The question was which of 8 films that contain silicon had an electron affinity of 2.8 eV, within 0.1 eV. The electron affinity was calculated for one candidate at a time with vdW-DF in SIESTA. Before these calculations, all structures had been relaxed with PBEsol.

The following table lists the band gap of every candidate, as obtained in earlier calculations.

| candidate | crystal structure | film | band gap (eV) |
|---|---|---|---|
| SiGe3Cl(010) | – | 13 Å, H-capped, Cl at the surface | 0.406 |
| SiGe4(100) | C2/m | 17.2 Å, H-capped | 0.831 |
| SiGeO4(100) | P2_1 | 4.4 Å | 4.140 |
| SiGe3H(010) | – | 13 Å, H-capped, H at the surface | 0.518 |
| Si2Sn(100) | Imma | 4.0 Å, H-capped | 1.499 |
| MgSiO3(100) | C2/m | 6.2 Å | 5.084 |
| SiGe3F(010) | – | 13 Å, H-capped, F at the surface | 0.361 |
| SiGe3Br(010) | – | 13 Å, H-capped, Br at the surface | 0.368 |

In earlier results for films that contain silicon, those with a larger band gap tended to have a smaller electron affinity. Candidates were chosen with this in mind.

1. SiGeO4(100) was calculated first. Its electron affinity was 4.3 eV.
2. Since the value exceeded the target, the next candidate was MgSiO3(100), with a larger band gap of 5.084 eV. Its result was 2.8 eV.

The result for MgSiO3(100), 2.8 eV, met the target, so no further candidates were calculated.